Among 12 crystals that contain fluorine, we search for one with a band gap of 6.136 eV, within 0.200 eV. Candidates are calculated one at a time with PW91 in FLEUR. The calculations use structures relaxed with PBE.

The mean atomic mass of each candidate is already known:

| candidate | mean atomic mass (u) |
|---|---|
| KZnF3 (cubic perovskite) | 32 |
| Ag2SiF6 (Fm-3m) | 40 |
| Tl2SiF6 (Fm-3m) | 61 |
| CsAuF2 (R-3m) | 92 |
| CsAgF2 (R-3m) | 70 |
| CdPbF4 (P4/mmm) | 66 |
| LiTlF4 (R-3m) | 48 |
| CaMgF4 (P4/mmm) | 23 |
| ScF3 (ReO3 type) | 25 |
| Na2BrF (Pmmn) | 36 |
| Sr2NF (R-3m) | 52 |
| Ba2NF (P-3m1) | 77 |

The choice is guided by earlier results for crystals that contain fluorine: where the mean atomic mass is higher, the band gap is mostly smaller.

The search begins with LiTlF4, at 2.483 eV. To raise the result, CaMgF4 is chosen for its lower mean atomic mass of 23 u. It gives 6.213 eV. This is within tolerance of the target, 6.136 eV, so this crystal is the one sought. The search took two runs.